Using VASP with PBEsol, we search for the biaxial strain in the (0001) plane that brings the density of Ti4FeCuIr2 (R-3m) to 10.49 g/cm³ within 0.01 g/cm³. The accessible settings are restricted to -2.25, -1.5, -0.75 and 0 %.

A first calculation at 0 % yields 10.32 g/cm³. With the value too low, the next step follows from physics: stretching a crystal usually lowers its density. Hence -0.75 %, giving 10.41 g/cm³. A linear estimate from the last two runs points to about -1.42 %. We run the nearest setting, -1.5 %, and obtain 10.49 g/cm³. This satisfies the tolerance, and the search is complete after three runs.